At which strain along [001] under uniaxial stress does the mean nearest-neighbour distance of BaNaGaIn2P4 (P-42m) come to 2.6407 Å, within 0.0009 Å? This was determined from PBE calculations in SIESTA 5.4.2. The available settings are limited to -4.5, -3, -1.5 and 0 %.

Starting at 0 %, the result is 2.6589 Å.

The value so far is too high. Since stretching a crystal usually moves its atoms apart, the next run uses -3 %, which gives 2.6463 Å.

A linear estimate from the last two runs puts the target at about -4.3 %. The closest setting available, -4.5 %, was used and gives 2.6406 Å.

The target of 2.6407 Å is thus met within tolerance, and the search stops here.

For reference, the complete set of runs is given below, in the order in which they were performed.

| strain (%) | mean nearest-neighbour distance (Å) |
|---|---|
| 0 | 2.6589 |
| -3 | 2.6463 |
| -4.5 | 2.6406 |